This search goes through 10 crystals that contain zirconium to find a density of 4.1 g/cm³ within 0.2 g/cm³. The calculations use PBEsol in VASP, one candidate at a time.

For all candidates, the mean atomic mass is known in advance, as listed below.

| candidate | structure | mean atomic mass (u) |
|---|---|---|
| ZrHf2CN2 | Imm2 | 81.37 |
| ZrNbC | R3m | 65.38 |
| LiZr2SbO6 | C2/m | 40.71 |
| ZrHf2TiO8 | Cm | 52.01 |
| Zr2SiN4 | I-42d | 38.08 |
| ZrHf3Al2C2 | P3m1 | 88.09 |
| Li4ZrTiO6 | C2 | 21.90 |
| Zr10AlGaSn6 | P-31m | 95.62 |
| ZrTiCd2O6 | R3 | 45.99 |
| ZrTiPb2S6 | Amm2 | 74.59 |

Among crystals that contain zirconium, a higher mean atomic mass mostly goes with a higher density. This is known from earlier results. We use it to choose the next candidate.

The search starts with Zr10AlGaSn6, which gives 7.6 g/cm³. Since the value is too high, ZrNbC is taken next for its lower mean atomic mass of 65.38 u. The result is 7.2 g/cm³. The value lies above the target. The next choice is Zr2SiN4, with a lower mean atomic mass of 38.08 u. It gives 5.1 g/cm³. Drawing a straight line through the last two results gives a mean atomic mass near 25.08 u. Li4ZrTiO6, with a mean atomic mass of 21.90 u, is the nearest candidate left and yields 3.9 g/cm³. This crystal is the one that was sought. Its value matches the target of 4.1 g/cm³ within the tolerance.